# Selecting from crystals that contain scandium by effective electron mass

We now ask which of 14 crystals that contain scandium has an effective electron mass of 1.216 mₑ, within 0.060 mₑ, calculating the effective electron mass for one candidate at a time with PBE in SIESTA. All crystal structures had first been relaxed with PBEsol, and the calculations were then carried out on those structures.

From earlier calculations we already know the band gap of each candidate, as listed in the following table.

```
candidate	band gap (eV)
ScTaO4 (C2/m)	3.538
Sc3AlGaN5 (Cm)	0.634
RbMg4ScAs4 (P2/m)	0.432
CaLaScO4 (I4mm)	2.442
ScNb2InO8 (P2)	3.221
LaScO3 (Pnma)	3.968
Y6ScInN8 (C2/m)	0.478
Y2ScAlGa4N8 (P3m1)	1.948
YScInN3 (P3m1)	1.142
Sc3AlO6 (R3)	4.375
ScAlGa2N4 (P-42m)	2.680
Sc2AlInO6 (Cm)	2.924
ScAl4Ga2InO12 (P1)	3.267
ScGaHgO4 (R3m)	1.105
```

For crystals that contain scandium, earlier results suggest that the band gap and the effective electron mass tend to rise together: a larger band gap mostly comes with a larger effective electron mass. This helps us choose among the candidates. Our first choice is RbMg4ScAs4, for which we obtain 0.385 mₑ. Since the value is too low, the search turns to a larger band gap, choosing Y2ScAlGa4N8 (1.948 eV). It gives 0.239 mₑ. The result for Y2ScAlGa4N8 moved away from the target, against the rule of thumb, so the band gap is evidently not all that counts. We nevertheless continue the search. As the last result is too low, we pick LaScO3, whose band gap of 3.968 eV is larger, and find 1.232 mₑ. Since this is within the tolerance of the target, this crystal is the one we were looking for.